### Selecting among crystals that contain tellurium a crystal with a chosen transverse speed of sound

Our question is which of 17 crystals that contain tellurium has a transverse speed of sound equal to 2.330 km/s, within a tolerance of 0.050 km/s. We answer it by calculating one candidate at a time, with PET-MAD-S 1.6+D3(BJ) in UPET 0.3.1. The following table gives the mean nearest-neighbour distance for every candidate. These values were obtained in earlier calculations.

```json
[
  {"candidate": "Mg2HgTe2Se (Imm2)", "mean nearest-neighbour distance (Å)": 2.7007},
  {"candidate": "Cd8TeSe7 (P3m1)", "mean nearest-neighbour distance (Å)": 2.6525},
  {"candidate": "Zn2Cd3Te5 (R3m)", "mean nearest-neighbour distance (Å)": 2.7157},
  {"candidate": "ZnCd2Te3 (Cm)", "mean nearest-neighbour distance (Å)": 2.7075},
  {"candidate": "In4TeS3 (Pm)", "mean nearest-neighbour distance (Å)": 2.5721},
  {"candidate": "Zn2TeS (P3m1)", "mean nearest-neighbour distance (Å)": 2.4049},
  {"candidate": "Cd6Te4SeS (C222)", "mean nearest-neighbour distance (Å)": 2.6995},
  {"candidate": "Cd4HgTe3Se2 (R3m)", "mean nearest-neighbour distance (Å)": 2.7217},
  {"candidate": "Ga6Cu2AsP3Te4 (Fmm2)", "mean nearest-neighbour distance (Å)": 2.4400},
  {"candidate": "Sb2Te2Se (C2/m)", "mean nearest-neighbour distance (Å)": 2.8890},
  {"candidate": "Zn2BeHg3Te6 (Cm)", "mean nearest-neighbour distance (Å)": 2.6187},
  {"candidate": "In2Ag2TeSe3 (C2)", "mean nearest-neighbour distance (Å)": 2.6285},
  {"candidate": "AlAgTeSe (I2_12_12_1)", "mean nearest-neighbour distance (Å)": 2.5222},
  {"candidate": "CdTe (zinc blende)", "mean nearest-neighbour distance (Å)": 2.8196},
  {"candidate": "Al4Cu4TeSe3S4 (P1)", "mean nearest-neighbour distance (Å)": 2.3273},
  {"candidate": "AlCdAgHgTe4 (I-4)", "mean nearest-neighbour distance (Å)": 2.6913},
  {"candidate": "ZnTe (wurtzite)", "mean nearest-neighbour distance (Å)": 2.6287}
]
```

Among crystals that contain tellurium, a larger mean nearest-neighbour distance has mostly gone together with a lower transverse speed of sound in earlier results. This helps us decide which candidate to try next.

1. To begin with, we calculate AlCdAgHgTe4 and find a transverse speed of sound of 1.482 km/s.
2. The result lies below the target. We therefore turn to Zn2TeS, which has a smaller mean nearest-neighbour distance of 2.4049 Å, and obtain 2.335 km/s.

This crystal therefore meets the target of 2.330 km/s, and the search is complete. It took two runs.